We now use Quantum ESPRESSO and PBE to find out at what biaxial strain in the (001) plane the density of TiWO4 (I-4m2) comes to 7.09 g/cm³, allowing a tolerance of 0.02 g/cm³. You cannot pick any setting you like, though. A run can be carried out at -2, -1, 0, +1 and +2 % only.

The first run, at -2 %, gives 7.56 g/cm³. At the moment the value is too high. It helps to recall that stretching a crystal usually lowers its density. Following this, we choose -1 %, and the result is 7.44 g/cm³. Using a linear estimate based on the last two runs, the target should lie at about +1.9 %. We try +2 %, the nearest available setting, which gives 7.09 g/cm³. That falls within the tolerance, and the search is complete.

To sum up, the following table gathers the runs described so far, listed in the order in which they were done.

\begin{tabular}{lr}
\hline
strain (\%) & density (g/cm³) \\
\hline
-2 & 7.56 \\
-1 & 7.44 \\
2 & 7.09 \\
\hline
\end{tabular}